# Finding the pressure that gives ZrHf (WC type) a desired lattice parameter a

We next determine the pressure that gives ZrHf (WC type) a lattice parameter a of 3.20 Å, within 0.01 Å, through a series of PBE calculations in SIESTA 5.4.2. Runs are available at 0, 1.5, 3 and 4.5 GPa and at no other settings.

At 0 GPa, the starting point, the result is 3.22 Å. The value so far is too high. Since pressure usually shortens the lattice parameters, the next run moved to 3 GPa, which gave 3.18 Å. From a straight line through the last pair of results, the target should be reached near 1.5 GPa. The nearest setting available to us is 1.5 GPa, and it yields 3.20 Å. This is within the tolerance of the target value, so the search ends here after three runs.